Tuning the lattice parameter a of K5AuI2O2 (Pbam) through the pressure

For K5AuI2O2 (Pbam), the pressure is varied until the lattice parameter a reaches 6.95 Å within 0.01 Å. Each run is a PBEsol calculation in Quantum ESPRESSO. At present, the runs are limited to 0, 1, 2 and 4 GPa.

Starting at 0 GPa gives a value of 7.13 Å. So far the result is too high, and pressure usually shortens the lattice parameters. This points to 1 GPa as the next setting. It gives 7.03 Å. By a linear estimate from the last two runs, the target lies at about 1.8 GPa. Running at 2 GPa, the nearest available setting, gives 6.95 Å. This is within the tolerance, so the search ends here.